### Finding a crystal with a given minimum direct gap among crystals that contain selenium

The target is a minimum direct gap of 1.2 eV, within 0.1 eV. The candidates are 11 crystals that contain selenium. Each is calculated in turn with PBEsol in VASP 6.6.1.

The formation energies below are taken from earlier calculations, one per candidate.

<table>
<tr><th>candidate</th><th>structure</th><th>formation energy (eV/atom)</th></tr>
<tr><td>Na4SeS</td><td>P4/mmm</td><td>-1.0489</td></tr>
<tr><td>Mg2Cd2TeSe3</td><td>P3m1</td><td>-0.7893</td></tr>
<tr><td>Mg6CdTe4Se3</td><td>R3m</td><td>-0.9021</td></tr>
<tr><td>Na3CaLaSe4</td><td>P-43m</td><td>-1.2739</td></tr>
<tr><td>Hg3Pb2Se5</td><td>I-4m2</td><td>-0.2133</td></tr>
<tr><td>MgZn3Se4</td><td>P-4m2</td><td>-0.7931</td></tr>
<tr><td>ZnCuAgSiSe4</td><td>I-4</td><td>-0.3449</td></tr>
<tr><td>MgCdHgSe3</td><td>P3m1</td><td>-0.6511</td></tr>
<tr><td>ZnCd5SeS5</td><td>Cm</td><td>-0.6276</td></tr>
<tr><td>Cd2TeSe</td><td>P-4m2</td><td>-0.4550</td></tr>
<tr><td>Mg3Se2S</td><td>Cmc2_1</td><td>-1.2857</td></tr>
</table>

Earlier results for crystals that contain selenium show a pattern. Those with a higher formation energy mostly have a smaller minimum direct gap. This guides the choice.

1. MgCdHgSe3 is calculated first. Its minimum direct gap is 0.2 eV.
2. The value is too low. We choose Na4SeS, whose formation energy is lower, at -1.0489 eV/atom. It returns 2.2 eV.
3. A straight line through the last two results puts the target at a formation energy of about -0.8500 eV/atom. Among those left, Mg6CdTe4Se3 comes nearest, at -0.9021 eV/atom. It gives 1.2 eV.

This matches the target of 1.2 eV. The crystal sought is found after three runs.